Looking for a target maximum atomic spin moment among crystals of space group Amm2

Goal: among 12 crystals of space group Amm2, find one whose maximum atomic spin moment is 0.32 μB, allowing 0.08 μB either way. We run PBE in GPAW for one candidate at a time. The structures used here come from an earlier relaxation with PBEsol. For each candidate, the density of states near the Fermi level is already known from earlier calculations:

```
candidate,DOS within 0.2 eV of the Fermi level (states/eV per atom)
Cr3Fe3Ge2,0.888
Co4NiPd3,1.002
TiNbAl3Co,0.734
Co3Ir3W2,0.651
Y2Mn2AlSb,1.240
Mn2Fe5Pt,1.239
Cr3Fe3Sn2,0.826
Fe6CoPd,0.760
Y2AlFe2Sb,0.968
FeNiB2,0.427
In2Co3Ni,1.314
TiAlBi2O6,0.366
```

For crystals of space group Amm2, earlier results suggest that the density of states near the Fermi level and the maximum atomic spin moment tend to rise together: a higher density of states near the Fermi level mostly means a larger maximum atomic spin moment. That guides which candidate to try.

The first candidate, Cr3Fe3Sn2, gives 2.03 μB.

The result is above the target, so we move to a lower density of states near the Fermi level and try TiAlBi2O6, at 0.366 states/eV per atom. It gives 0.31 μB.

So this crystal matches within the tolerance, and the search stops here.